# Identifying a crystal with a given density among crystals of space group P4mm

The target is a density of 11.499 g/cm³ ± 0.300 g/cm³. Among 14 crystals of space group P4mm, candidates are calculated one by one using MACE-MPA-0 (MACE 0.3.16).

The candidates and their known mean atomic mass:

| candidate | mean atomic mass (u) |
|---|---|
| BaNb2PbO6 | 62.6 |
| SrZrTiPbO6 | 53.0 |
| FeCo2Ni4Pt | 75.4 |
| Al2CoRu | 53.5 |
| TiNi3Ru3Mo | 77.9 |
| Al2CuRh | 55.1 |
| Fe3Ni3Pt2 | 91.7 |
| CsRbICl | 95.2 |
| NaZr2BiO6 | 51.0 |
| YAlInN3 | 45.5 |
| Hf3TiCN3 | 79.7 |
| CuBiO2 | 76.1 |
| AlCoCuRu | 62.6 |
| MgCu | 43.9 |

Earlier results for crystals of space group P4mm show that a higher mean atomic mass mostly accompanies a higher density. This trend guides the choice of candidates. For NaZr2BiO6, the first candidate, the calculated density is 5.622 g/cm³. The last value lies below the target. Moving to a higher mean atomic mass, Fe3Ni3Pt2 (91.7 u) is calculated, and 11.948 g/cm³ is obtained. Since the result is too high, the next candidate has a lower mean atomic mass. TiNi3Ru3Mo, with 77.9 u, gives 9.775 g/cm³. The result is too low. Next is a crystal with a higher mean atomic mass: Hf3TiCN3, with 79.7 u. It gives 11.624 g/cm³. This crystal is therefore identified as the one sought, and no further candidates are examined.